**Biaxial strain in the (010) plane and the band gap of W3MoS8 (Pmm2): locating a target value**

Find the biaxial strain in the (010) plane for which the band gap of W3MoS8 (Pmm2) equals 1.303 eV, within 0.004 eV. The calculations use G0W0@PBE and run in VASP 6.6.1. Before these calculations, the structures had been relaxed with PBE+D3(BJ). A calculation is possible at -3.6, -2.4, -1.2 and 0 %, but at no other setting.

At 0 %, the first calculation gives 1.249 eV.

Since the first run sits at the end of the range and gives a value that is too low, only one direction is open. We try -2.4 %. This gives 1.302 eV.

This is within the tolerance, so the search ends.